The pressure at which BiO2 (P4_2/mnm) reaches a target density

For BiO2 (P4_2/mnm), we search for the pressure that gives a density of 9.04 g/cm³ within 0.02 g/cm³. The calculations use LDA in VASP. Only the settings 0, 2, 4 and 8 GPa are open to calculation.

The search begins at 0 GPa, where the result is 8.81 g/cm³.
So far the result is too low, and pressure raises the density. The search therefore continues with 4 GPa and obtains 9.04 g/cm³.
With this value inside the tolerance, no further run is needed.